# A prescribed density for Sc3GaO6 (R3) and the biaxial strain in the (11-20) plane required to reach it

The following question is considered: at which biaxial strain in the (11-20) plane is a density of 4.628 g/cm³ obtained for Sc3GaO6 (R3), within 0.020 g/cm³? It is answered by calculations with PET-MAD-S 1.6 in UPET 0.3.1. The settings open to calculation are restricted to -3, -1.5, 0, +1.5 and +3 %.

The search is begun at 0 %, where 4.473 g/cm³ is obtained.

The value obtained so far is too low. Since stretching a crystal usually lowers its density, the next run is made at -3 %, which gives 4.635 g/cm³. This is within the tolerance, and the search ends.